The aim is to locate the biaxial strain in the (100) plane for which the density of In2Ni6BiSb (Pmm2) comes to 9.69 g/cm³ within 0.01 g/cm³, using PBEsol in VASP. The calculations can only be done at -1, -0.5, 0, +0.5 and +1 %, not at values in between.

The first run, at 0 %, gives 9.72 g/cm³.

The value so far is too high, and since stretching a crystal usually lowers its density, the next setting to try is +0.5 %, which gives 9.67 g/cm³.

Both 0 % and +0.5 % were run, and the target of 9.69 g/cm³ sits between their results, but neither is close enough to count. Of the two, +0.5 % is closer at 9.67 g/cm³. Drawing a straight line between the two results gives an estimate of about +0.30 %.